## Searching crystals of space group R-3m that contain sulfur for a target effective electron mass

The candidates are 9 crystals of space group R-3m that contain sulfur, and the target is an effective electron mass of 0.198 mₑ, within 0.010 mₑ. Calculations with PBE in CP2K treat them one at a time.

The following table collects the minimum direct gap of each candidate from earlier calculations.

| candidate | minimum direct gap (eV) |
|---|---|
| Pb5Te2S3 | 0.622 |
| Rb2Al2SO3 | 3.085 |
| CaPb3Se2S2 | 0.734 |
| KYS2 | 3.042 |
| RbLuS2 | 3.015 |
| BaPb3Se2S2 | 0.882 |
| SrPb3Se2S2 | 0.809 |
| CuInS2 | 0.888 |
| Sr4Se3S | 2.886 |

The choice is guided by earlier results for crystals of space group R-3m that contain sulfur: in these, a larger minimum direct gap mostly comes with a larger effective electron mass.

SrPb3Se2S2 comes first and gives 0.185 mₑ. Since the result falls short of the target, the next choice is CuInS2, whose minimum direct gap of 0.888 eV is larger. It yields 0.191 mₑ. This is the crystal that matches 0.198 mₑ, found after two runs.